Selecting one of the crystals of three elements by its shear modulus

The question is which of 14 crystals of three elements has a shear modulus of 57 GPa, within 5 GPa. The shear modulus was calculated for one candidate at a time, with PET-OMAD-S in UPET.

The mean nearest-neighbour distance of each candidate is known from earlier calculations and is listed below.

| candidate | structure | mean nearest-neighbour distance (Å) |
|---|---|---|
| Sc2AsP | P4/mmm | 2.67 |
| Mg3SbP | Pmm2 | 2.65 |
| ScZn2Au | Heusler | 2.73 |
| LaCu2Si2 | Fmmm | 2.55 |
| Ge2Sn3C | I-4m2 | 2.45 |
| Li4HI3 | Pm-3m | 2.86 |
| TaNbMo2 | Heusler | 2.77 |
| CsScSe2 | R-3m | 2.91 |
| CuGeP2 | I-42d | 2.26 |
| Hf6CN5 | C2/m | 2.24 |
| Na4SeS | P4/mmm | 2.86 |
| Zr4CuAg | C2/m | 2.87 |
| YScN2 | Pmmn | 2.28 |
| RbLiS | P4/nmm | 2.78 |

Among crystals of three elements, a larger mean nearest-neighbour distance has generally gone together with a lower shear modulus in earlier results. The selection here is guided accordingly.

Starting with YScN2, the result is 135 GPa. That is too high, so the next candidate should have a larger mean nearest-neighbour distance: Sc2AsP, at 2.67 Å. It gave 55 GPa. The result agrees with 57 GPa, which identifies this crystal as the one sought.